## Finding the strain along [100] under uniaxial stress that gives Sr2ScNbO6 (I4/m) the wanted minimum direct gap

So here's the problem: for Sr2ScNbO6 (I4/m), what strain along [100] under uniaxial stress gives a minimum direct gap of 3.083 eV, to within 0.007 eV? We'll work it out with PBEsol calculations in VASP 6.6.1. We can only run the calculation at a fixed set of settings, namely -1.5, 0, +1.5 and +3 %.

The first run, at +1.5 %, gives 3.038 eV. That's under the target, and a single run doesn't show the direction. So we try -1.5 %, and that gives 3.105 eV.

If we draw a straight line through the last two runs, it reaches the target at about -0.5 %. The nearest setting we can use is 0 %, and that gives 3.085 eV. That is within the tolerance, so the search ends here, after three runs.